Find, with MACE-MPA-0 in MACE, the biaxial strain in the (100) plane that gives Ba2ZnN2 (I4/mmm) a maximum zone-centre phonon frequency without LO shift of 690 cm⁻¹ within 3 cm⁻¹. The search is restricted to the settings -3, -2, -1 and 0 %.

First, at 0 %, the result is 635 cm⁻¹. Since the first run, at an end setting, already gave a value that is too low, only one side is left. Next: -2 %, giving 670 cm⁻¹.

Drawing a straight line through the last two results gives roughly -3.1 %. The closest setting, -3 %, yields 688 cm⁻¹. This matches 690 cm⁻¹ within the tolerance. The search ends after three runs.